**Which of the crystals of space group P-4m2 has the wanted band gap: work so far**

We are looking for a crystal among 10 crystals of space group P-4m2 whose band gap is 3.08 eV, to within 0.10 eV. Each candidate is calculated with rSCAN in GPAW, one after the other.

For each candidate, the mean nearest-neighbour distance is known from previous calculations, as listed below.

```
candidate  mean nearest-neighbour distance (Å)
TlCuS2                                    2.38
In2SbAs                                   2.71
HgCdSe2                                   2.66
LuTaO4                                    2.07
Hg2SeS                                    2.61
ScTaO4                                    2.01
YGaN2                                     2.08
GaAlN2                                    1.91
GaBP2                                     2.12
Al2AsP                                    2.40
```

We let earlier results guide the search. For crystals of space group P-4m2, those with a larger mean nearest-neighbour distance have mostly shown a smaller band gap. Our first calculation was for YGaN2. Its band gap is 0.79 eV. Too low. We therefore moved to a smaller mean nearest-neighbour distance and took GaAlN2, with 1.91 Å. It yields 3.37 eV. A linear estimate from the two most recent results gives a mean nearest-neighbour distance of about 1.93 Å. The nearest remaining crystal is ScTaO4, with 2.01 Å, and it gives 3.07 eV. With this value inside the tolerance, the search is complete and this crystal is the answer.